For CdS (wurtzite), the pressure is sought at which the lattice parameter a equals 4.092 Å to within 0.004 Å. The runs are done with PBEsol in VASP. Runs are available only at 0, 1, 2, 3 and 4 GPa.

The search starts at 3 GPa, which gives 4.071 Å. It is known that pressure usually shortens the lattice parameters. The value so far being too low, 2 GPa was chosen next and gave 4.090 Å. This is within the tolerance. The search ends after two runs.